The question addressed was which of 11 crystals that contain oxygen would have a Debye temperature of 655 K with a tolerance of 9 K. Calculations with MACE-MPA-0 in MACE 0.3.16 were performed on one candidate at a time. Values of the mean atomic mass, already known for every candidate, are given in the table below.

```
candidate           mean atomic mass (u)
KLaZr2O6 (Fm-3m)                      46
ScNiAu2O4 (P-3m1)                     70
YCuTeO (P3m1)                         74
Li2ZnSi2O6 (P2)                       21
MgZnCd2O4 (Cmc2_1)                    47
YAl3O6 (C2/m)                         27
LuTaO4 (C2)                           70
ScTaO4 (P2/c)                         48
BaCaNb2O6 (Fm-3m)                     46
HfSi2O6 (C2/c)                        37
Zr2HO3 (Pn-3m)                        39
```

Earlier results for crystals that contain oxygen showed that those with a higher mean atomic mass mostly had a lower Debye temperature, and this guided the choice of candidates.

ScNiAu2O4 was calculated first, and its Debye temperature was found to be 317 K. To raise the result, a candidate with a lower mean atomic mass was selected, namely YAl3O6 (27 u). It gave 654 K. The value agreed with the target of 655 K, so this crystal was taken as the one sought.